You wanted to know at which thickness of a film with (001) faces PbF2 (P2_12_12_1) has an electron affinity of 1.6 eV, to within 0.1 eV. I ran PBEsol in GPAW 26.7.0 at several settings to find out. Only 4, 8, 12.1 and 16.1 Å are available as settings for these runs.

I started at 8 Å, which gave 2.0 eV. The value was above the target, so I added a run at 16.1 Å to see the direction. That gave 2.4 eV.

Wrong direction. Going to the other side, at 4 Å, gave 1.6 eV. With that, the target of 1.6 eV is met within the tolerance, and the search is done.